### Screening films that contain sulfur for a target electron affinity

The aim is to identify which of 12 films that contain sulfur has an electron affinity of 1.78 eV, within 0.10 eV. The electron affinity is calculated for one candidate at a time, using PBE in CP2K. Prior to these calculations, all structures were relaxed with r2SCAN. The table below lists the previously calculated band gap for each of the candidates.

| candidate | crystal structure | film | band gap (eV) |
|---|---|---|---|
| Ag3PS4(100) | Pmn2_1 | 7.5 Å | 2.035 |
| GaCuS2(110) | I-42d | 5.6 Å | 1.052 |
| Cd2HgTeS2(11-20) | P3m1 | 8.6 Å | 1.266 |
| KCSN(010) | Pbcm | 13.1 Å | 4.175 |
| LaSO(110) | Cmce | 8.0 Å | 1.890 |
| BaNa2S2(11-20) | P-3m1 | 9.1 Å | 2.399 |
| MgCdS2(11-20) | R-3m | 7.6 Å | 0.872 |
| ZnPbSeS(10-10) | P6_3mc | 10.2 Å | 1.202 |
| InAgS2(110) | I-42d | 4.2 Å | 2.085 |
| Hg5Te2S3(11-20) | R3m | 8.8 Å | 1.044 |
| MgCd2S3(010) | Imm2 | 12.2 Å | 2.044 |
| AgGaS2(110) | I-42d | 6.1 Å | 2.028 |

Among films that contain sulfur, a larger band gap has mostly been found together with a smaller electron affinity in earlier results, and the search is directed accordingly.

For BaNa2S2(11-20), the first crystal considered, the calculation gives 1.94 eV. Since the result exceeds the target, the next candidate should have a larger band gap. KCSN(010), at 4.175 eV, is selected and yields 1.77 eV. This crystal meets the criterion, and no further candidates need to be examined.